This search determines the biaxial strain in the (100) plane that brings the volume per atom of Ti2VCrC4 (C2/m) to 9.102 Å³ (tolerance 0.020 Å³). Each run is a PBEsol calculation in VASP. Runs are available only at -1.6, -0.8, 0, +0.8 and +1.6 %.

The search starts at +0.8 %, where the value is 9.206 Å³. The last result is too high. Given that stretching a crystal usually gives it more volume, the search continues with −0.8 %. The result there is 9.006 Å³. From the last two runs, a straight line places the target at roughly −0.03 %, so the nearest available setting, 0 %, is run next and gives 9.106 Å³. The search is complete after three runs, since this value is within the tolerance.